**Finding the right share of Sr replaced by Ca for a target density of Sr (fcc)**

We want to find the share of Sr replaced by Ca at which Sr (fcc) has a density of 2.1 g/cm³, to within 0.1 g/cm³. The calculations use PBE in VASP 6.6.1. Only the settings 0, 12.5, 62.5, 75 and 100 % can actually be computed here.

Starting at 12.5 %, we obtain 2.6 g/cm³.

That is too high, and one run cannot tell us which way to go, so we try 75 % next. It gives 1.9 g/cm³.

From a linear estimate, the target should lie near 57 %. The closest setting available is 62.5 %, giving 2.1 g/cm³.

That is within the tolerance, so the search ends here after three runs.

The following table gathers the runs discussed above and keeps the order in which they were run.

```
share replaced (%)	density (g/cm³)
12.5	2.6
75	1.9
62.5	2.1
```